Objective: identify which of 12 crystals that contain tellurium has an elastic constant C11 of 96 GPa, within 1 GPa. The elastic constant C11 is calculated with PET-MAD-S 1.6+D3(BJ) in UPET, one candidate at a time. Candidate volumes per atom from earlier calculations are tabulated below.

| candidate | structure | volume per atom (Å³) |
|---|---|---|
| Ga4TeSe2S | P3m1 | 25.0 |
| MgHgTeSe | R3m | 30.5 |
| ScSbTeSe2 | R3m | 27.2 |
| Zn4Te3Se | R3m | 26.5 |
| MgTe | rock salt | 25.7 |
| CdAg2SiTe4 | I-42m | 31.0 |
| In4Te2SeS | P3m1 | 31.4 |
| Mg2TeS | P3m1 | 27.2 |
| In8Te2Se3S3 | P3m1 | 29.6 |
| Cd4HgTe3Se2 | R3m | 32.1 |
| Ga2In2TeSe3 | P3m1 | 28.4 |
| Zn4Hg4Te5S3 | P3m1 | 27.8 |

Among crystals that contain tellurium, volume per atom and elastic constant C11 mostly move in opposite directions in earlier results: a larger volume per atom goes with a lower elastic constant C11. The search uses this.

1. First run: MgHgTeSe, giving 67 GPa.
2. Since the value falls short of the target, MgTe is chosen next for its smaller volume per atom of 25.7 Å³. Result: 96 GPa.

This crystal meets the target of 96 GPa within tolerance. The search ends after two runs.